The task is to find the biaxial strain in the (001) plane that brings the density of TaCuS3 (Pnma) to 6.08 g/cm³. A deviation of up to 0.01 g/cm³ is accepted. We use PBEsol in VASP. Only the settings -2, -1, 0, +1 and +2 % are available for runs.

At 0 %, the first run yields 5.95 g/cm³. The value so far is too low. It is known that stretching a crystal usually lowers its density. The next run therefore used -1 % and gave 6.02 g/cm³. A linear estimate from the last two runs points to about -1.9 %. We run the closest setting, -2 %, and get 6.08 g/cm³. This meets the target of 6.08 g/cm³ within the tolerance. The search ends after three runs.

All runs described above are listed here in order.

```
strain (%)  density (g/cm³)
0                      5.95
-1                     6.02
-2                     6.08
```